The volume per atom of Sn2SbCl (R-3m) is to be brought to 32.27 Å³, within 0.08 Å³, by choosing the share of Cl replaced by Br. Calculations use PBE in VASP 6.6.1. Only the settings 0, 25, 50, 75 and 100 % are available for calculation.

Run 1 is at 75 % and gives 31.94 Å³.

The value lies too low. To find which way to go, the next run is at 50 %, and it gives 31.55 Å³.

A straight line through the last two runs reaches the target at about 96 %. The nearest available setting is 100 %, which gives 32.32 Å³.

The target is met within the tolerance. The search ends with this run.

The table below lists all runs described above in the order in which they were made.

```
share replaced (%)  volume per atom (Å³)
75                                 31.94
50                                 31.55
100                                32.32
```